## Finding a suitable effective electron mass among crystals that contain phosphorus

Here the question is which of 11 crystals that contain phosphorus reaches an effective electron mass of 0.036 mₑ, within 0.006 mₑ. The candidates are calculated with RPBE in SIESTA, one at a time. The crystal structures were relaxed beforehand with PBEsol, a different method from the one used for these values. We begin with what is already known. Earlier calculations provide the band gap for every candidate, and these values are collected here.

| candidate | structure | band gap (eV) |
|---|---|---|
| AlInAsP | Pm | 1.38 |
| Al2Ga5As6P | R3m | 1.17 |
| In2AsP | Pm | 0.37 |
| AlIn2AsP2 | P3m1 | 0.96 |
| AlGa4InP6 | R3 | 1.50 |
| Al2AsP | Pm | 1.39 |
| Al6Sb3As2P | Pm | 0.70 |
| AlGaIn4P6 | P3m1 | 0.73 |
| In5SbP4 | I-4 | 0.65 |
| AlGa6As4P3 | R3m | 1.19 |
| AlGa2In2P5 | R3m | 1.14 |

For crystals that contain phosphorus, a larger band gap has mostly gone together with a larger effective electron mass in earlier results. We use this to decide which candidate to try.

Our first choice is Al6Sb3As2P, and its effective electron mass turns out to be 0.197 mₑ. Too high. In2AsP, with a smaller band gap of 0.37 eV, comes next. It yields 0.032 mₑ. That is close enough to 0.036 mₑ, and the search ends with this crystal.